## Using the biaxial strain in the (001) plane to reach a given density for Co2Pt2Si3Ge (Pm)

At what biaxial strain in the (001) plane does the density of Co2Pt2Si3Ge (Pm) reach 10.229 g/cm³, to within 0.030 g/cm³? We answer this with calculations using PBEsol in VASP 6.6.1. The runs are restricted to -2.4, -1.2, 0, +1.2 and +2.4 %, and no other settings can be used.

Starting at +1.2 %, we obtain 10.097 g/cm³. At this stage the value is too low. We know that stretching a crystal usually lowers its density, so we move to 0 % and obtain 10.224 g/cm³. This is within the tolerance, so the search stops here.